# A target ionisation energy among films that contain selenium

Here's a search through 9 films that contain selenium for an ionisation energy of 4.8 eV (tolerance 0.1 eV). Each ionisation energy is a PBE+D3 calculation in GPAW, done one candidate at a time. Before these calculations, the structures had been relaxed with PBE, which is another method.

Earlier calculations give the following band gap for the candidates:

```
candidate        crystal structure                    film  band gap (eV)
BaSeS(010)                      Cc                   9.9 Å            1.2
CdHgTeSe(11-20)                R3m                   6.8 Å            1.1
Si2SeO3(001)                     –  7 Å, Se at the surface            2.4
MgZnSe2(11-20)                P3m1                   8.3 Å            2.4
InCuSe2(100)                Pmn2_1                   6.2 Å            0.7
CuAgGeSe3(010)                  Cm                   8.2 Å            0.6
Zn2TeSe(11-20)                P3m1                   8.4 Å            1.9
Cd2TeSe(11-20)                P3m1                   9.1 Å            1.5
Zn2SeS(10-10)               P6_3mc                   6.8 Å            1.6
```

Looking at earlier results for films that contain selenium, those with a larger band gap tend to have a higher ionisation energy. I used that to pick candidates. I started with CdHgTeSe(11-20), which gives 5.2 eV. That's too high, so next is a crystal with a smaller band gap: InCuSe2(100), at 0.7 eV. It gives 4.8 eV. This one meets the target of 4.8 eV, so the search ends here after two runs.